So, for Ba2Ag2SeC (P-6m2): which pressure brings its lattice parameter a to 4.343 Å, to within 0.002 Å? We'll work it out with PBEsol, using VASP. Keep in mind that the choices are 0, 0.5, 1 and 1.5 GPa. We can't do a run at any other setting.

The first run, at 0 GPa, gives 4.355 Å. So far the result is too high. The physics helps here: pressure usually shortens the lattice parameters. Following that, we pick 1 GPa, which comes out at 4.337 Å. From a straight line through the last two runs, the target should be around 0.67 GPa. We run at 0.5 GPa, the nearest available setting, and get 4.346 Å. No available setting hits the target. The results for 0.5 GPa and 1 GPa, which are next to each other, lie on either side of 4.343 Å, but both fall outside the tolerance. The closest is 0.5 GPa, with 4.346 Å. Linear interpolation between them gives about 0.67 GPa.

Here are all the runs from above, in the order we did them.

| pressure (GPa) | a (Å) |
|---|---|
| 0 | 4.355 |
| 1 | 4.337 |
| 0.5 | 4.346 |